### Searching crystals that contain antimony for a wanted band gap

Which of 8 crystals that contain antimony has a band gap of 0.256 eV, within 0.020 eV? The band gap is calculated with LDA in GPAW, one candidate at a time. Before these calculations, the structures had been relaxed with another method, r2SCAN.

The mean atomic mass of each candidate is already known and is listed below:

| candidate | mean atomic mass (u) |
|---|---|
| PtSb (rock salt) | 158 |
| Ga5SbAs2N4 (P3m1) | 56 |
| V4Fe4BiSb3 (P-43m) | 83 |
| Ge3Sb2Te3S3 (Cm) | 85 |
| GaSb (P4/mmm) | 96 |
| B4Sb3P (P-43m) | 55 |
| Al3GaIn2Sb2As4 (Cm) | 77 |
| Mg2BiSb3O12 (Cmm2) | 45 |

Among crystals that contain antimony, earlier results show that a higher mean atomic mass mostly goes with a smaller band gap. We use this to choose the next candidate.

First, Mg2BiSb3O12 is calculated, giving 0.596 eV. The result is too high, so the search moves to a higher mean atomic mass. For V4Fe4BiSb3, with 83 u, the value is 0.242 eV. This crystal matches the target of 0.256 eV within the tolerance, so it is the one we were looking for.